Using PET-OMat-S in UPET, we determined the biaxial strain in the (100) plane required for the density of LaPt2SiGe (Pmm2) to equal 10.514 g/cm³ within 0.020 g/cm³. Runs are available at 0, +1.5, +3 and +4.5 % and at no other settings.

We began at +1.5 %, which yielded 10.790 g/cm³. The next setting, +3 %, was selected on physical grounds: the value so far was too high, and stretching a crystal usually lowers its density. This run gave 10.646 g/cm³.

From a linear estimate through the last two runs, the target should be reached at roughly +4.4 %. At +4.5 %, the closest accessible setting, the value was 10.505 g/cm³. With this value inside the tolerance, the search was concluded.